At which pressure does the volume per atom of Li2HfF6 (P-31m) come to 10.4 Å³, within 0.1 Å³? Calculations with r2SCAN+SOC in the unnamed code answer the question. Runs exist only at the following settings: 0, 3, 6 and 9 GPa.

Starting at 0 GPa, the calculation gives 10.9 Å³.

Because the value is too high and pressure lowers the volume per atom, the search chooses 3 GPa next. That run returns 10.4 Å³.

The target, 10.4 Å³, is reached within the tolerance, and the search stops.